The volume per atom of Ba2CdGeO5 (Pmm2) as a function of pressure, and where it hits the target

Target: a volume per atom of 15.7 Å³ for Ba2CdGeO5 (Pmm2), with a tolerance of 0.1 Å³. The setting to vary is the pressure, and the calculations use revPBE in SIESTA. We can only run the calculations at 0, 3, 6 and 12 GPa.

At 0 GPa, the first result is 17.9 Å³.

Because pressure lowers the volume per atom and the current value is too high, the next setting to try is 6 GPa. This yields 16.6 Å³.

A linear estimate based on the last two runs gives 10.2 GPa. Next is 12 GPa, the closest available setting, with a result of 15.7 Å³.

The result matches the target within the tolerance, so we stop here.